The question is which of 8 crystals that contain tungsten reaches a Fermi velocity of 5.38 ×10⁵ m/s, within 0.10 ×10⁵ m/s. Each candidate is calculated in turn, with PBEsol+SOC in Elk 10.4.9. These calculations start from structures relaxed with another method, PBE. For every candidate, the mean atomic mass is known in advance. It is listed below.

```
candidate  structure  mean atomic mass (u)
W2Mo            Fmmm                 154.5
WS3        ReO3 type                  70.0
TiW             Cmmm                 115.9
WSe3       ReO3 type                 105.2
AlW           P4/mmm                 105.4
WMo             Cmmm                 139.9
TaW2            Fmmm                 182.9
WC           WC type                  97.9
```

Earlier results for crystals that contain tungsten show a trend. Those with a higher mean atomic mass mostly have a higher Fermi velocity. This guides the choice of candidates.

The first candidate, AlW, gives 7.26 ×10⁵ m/s. The last result is too high, so the search moves to a lower mean atomic mass. WS3 (70.0 u) gives 5.18 ×10⁵ m/s. The result is too low. Next is a crystal with a higher mean atomic mass: WC, with 97.9 u. It gives 4.74 ×10⁵ m/s. The result of WC contradicts the rule of thumb. It lies further from the target. The mean atomic mass is not the only factor. The search goes on. To bring the value up, a crystal with a higher mean atomic mass is chosen. This is WSe3 (105.2 u), which gives 5.34 ×10⁵ m/s. This crystal is the one sought. The search ends.